At which share of C replaced by Ge does the Young's modulus of C (diamond) reach 398.27 GPa, within 50.00 GPa? Calculations with r2SCAN in VASP 6.6.1 are used to answer this question. Within this study, a crystal can be computed at 0, 25, 50, 87.5 and 100 % only.

The first run, at 87.5 %, gives 144.59 GPa. Too low, then, though one run cannot tell which way to adjust. A second run at 25 % produces 557.96 GPa. On a linear estimate from the last two runs, the target lies near 49 %. The nearest setting on offer is 50 %, with a result of 377.37 GPa. This meets the target within the tolerance, and three runs were needed in all.